Setting the transverse strain of ZrTiPb2O6 (P4mm) by adjusting the strain along [110] under uniaxial stress

Question: for which strain along [110] under uniaxial stress is the transverse strain of ZrTiPb2O6 (P4mm) equal to 0.25 %, within 0.10 %? I settle it with calculations at the CHGNet 0.3.0 level in the chgnet package. Only the following settings can be computed: -1, -0.5, +0.5 and +1 %.

I start at +1 %, which gives -0.40 %. +0.5 % is the next setting I try, because the value is too low and a crystal that is stretched in one direction usually shrinks across it. It yields -0.22 %.

A straight line through the last two runs reaches the target at about -0.81 %. The nearest available setting is -1 %, which gives 1.55 %. With the target between the values at -1 % and +0.5 %, I go to -0.5 % and find 0.21 %. This satisfies the tolerance, so no further run is needed.

For reference, here are all the runs described above, in the order they were carried out.

| strain (%) | transverse strain (%) |
|---|---|
| 1 | -0.40 |
| 0.5 | -0.22 |
| -1 | 1.55 |
| -0.5 | 0.21 |